Here the shear strain between [1-100] and [0001] serves as the setting to be tuned. The goal is a mean nearest-neighbour distance of 2.141 Å for MoN (P6_3/mmc), within 0.002 Å, as calculated with PET-MAD-S 1.6 in UPET. The calculations are available only at the following settings: 0, +1.8, +3.6 and +5.4 %.

The first run, at +5.4 %, gives 2.111 Å. The first run was made at an extreme setting. Its result was too low. This left only the settings on one side as candidates. The next choice was +3.6 %, which gave 2.126 Å. A linear estimate puts the target at roughly +1.8 %. The nearest setting, +1.8 %, gives 2.141 Å. The search is complete after three runs. At +1.8 %, the value is 2.141 Å.